Which of 10 crystals of three elements has an effective hole mass of 2.278 mₑ, within 0.050 mₑ? Candidates are calculated one by one with PBE+D3(BJ) in SIESTA 5.4.2.

Known from earlier calculations, the minimum direct gap values of the candidates are as follows.

| candidate | structure | minimum direct gap (eV) |
|---|---|---|
| AlIn7P8 | P-42m | 0.976 |
| Ga2SeS | R3m | 1.093 |
| GaAlP2 | P-4m2 | 1.716 |
| In4Se3S | Cm | 0.331 |
| Zn4SeS3 | P3m1 | 1.854 |
| GaAlP2 | R3m | 1.910 |
| BaSnF4 | P4/nmm | 3.597 |
| Zn3CdO4 | Cm | 0.468 |
| Mg3Zn2O5 | Immm | 3.037 |
| Al2AsP | R3m | 2.269 |

Earlier results for crystals of three elements show that a larger minimum direct gap mostly goes with a larger effective hole mass. This guides the choice. In4Se3S comes first, with an effective hole mass of 0.115 mₑ. To bring the value up, the next candidate has a larger minimum direct gap: Mg3Zn2O5 (3.037 eV). It returns 1.549 mₑ. Too low. A crystal with a larger minimum direct gap comes next: BaSnF4, at 3.597 eV. It gives 2.268 mₑ. That matches 2.278 mₑ within the tolerance, so this is the crystal.